Matching a density within crystals of space group P3m1 that contain oxygen

We search 9 crystals of space group P3m1 that contain oxygen for a density of 6.07 g/cm³ within 0.10 g/cm³, running PBEsol in the unnamed code for one candidate after another.

The mean atomic mass is available for each candidate beforehand:

| candidate | mean atomic mass (u) |
|---|---|
| CaGeCO | 35 |
| CaZnCd2O4 | 49 |
| MgHg3O4 | 86 |
| MgZn3O4 | 36 |
| MgCd3O4 | 53 |
| Rb2KTa2NbO9 | 54 |
| Rb2KTaNb2O9 | 48 |
| YTlAgAuO4 | 83 |
| AlIn3C2O2 | 53 |

In earlier results for crystals of space group P3m1 that contain oxygen, the density is mostly higher where the mean atomic mass is higher. The search relies on this within these crystals.

We start with Rb2KTa2NbO9. Its density comes out as 6.88 g/cm³. Since the value is too high, we choose Rb2KTaNb2O9, whose mean atomic mass is lower at 48 u. The result is 6.09 g/cm³. With this result, the sought crystal is found and the search is complete.